At which share of W replaced by Ta does the density of HfW3O8 (C2/m) reach 9.68 g/cm³? A deviation of 0.02 g/cm³ is allowed. The runs use optB88-vdW in SIESTA. The settings at which a calculation may be performed are restricted to 0, 33.3, 66.7 and 100 %.

The search begins at 66.7 %. There the value is 9.80 g/cm³. The value is too high. With one run, the direction is open. A second run at 0 % yields 10.15 g/cm³.

A straight line through the last two runs reaches the target at about 90 %. The nearest available setting is 100 %. It gives 9.68 g/cm³. The value is close enough to the target. No further runs are needed.